The question here is at which biaxial strain in the (0001) plane the volume per atom of SiGe (P-6m2) reaches 22.376 Å³, to within 0.070 Å³. We answer it with r2SCAN calculations in GPAW. The runs are restricted to 0, +1.2, +2.4 and +3.6 %. No other settings can be used.

A first calculation at 0 % yields 21.456 Å³. As stretching a crystal usually gives it more volume, and the result so far is too low, +1.2 % is tried next. It yields 21.908 Å³.

A straight line through the last two runs reaches the target at about +2.4 %. The nearest available setting is +2.4 %, which gives 22.368 Å³. That is close enough to the target of 22.376 Å³, and the search stops after three runs.